Adjusting the biaxial strain in the (001) plane to set the in-plane stress of SiGe (P2_1/m)

The aim here is to find the biaxial strain in the (001) plane at which SiGe (P2_1/m) has an in-plane stress of -1.698 GPa, to within 0.300 GPa, using GFN1-xTB in tblite. Runs can be carried out at -2.4, -1.2, +1.2 and +2.4 % but not in between or beyond these settings.

We start at -2.4 %, which gives -3.573 GPa. So far the value is too low. Since more stretching needs more tensile stress, the next run moves to the side that this points to, with +1.2 %, and gives 1.740 GPa. From a linear estimate based on the last two runs, the target lies at about -1.1 %. Running at -1.2 %, the nearest available setting, yields -1.849 GPa. With the result inside the tolerance around the target of -1.698 GPa, the search is complete.